Calculations with WC in FLEUR MaX-R8.1 were used to establish the biaxial strain in the (0001) plane at which Ba2TlPCl2 (P-6m2) attained a band gap of 0.48 eV, with a tolerance of 0.02 eV. All crystal structures had been relaxed with r2SCAN before these calculations. The grid of settings comprised 0, +1.5, +3 and +4.5 % only.

The initial setting was 0 %, giving 0.62 eV. The starting run was made at the end of the available range, and its value was too high. Only settings on one side were left, and +3 % was tried next. It gave 0.45 eV.

Since the results at 0 % and +3 % bracketed the target, +1.5 % was chosen next and gave 0.53 eV. No available setting reproduced the target of 0.48 eV within the tolerance. It lay between the results for the neighbouring settings +1.5 % and +3 %. The better of these was +3 %, with 0.45 eV, and a straight line through both results crossed the target at approximately +2.4 %.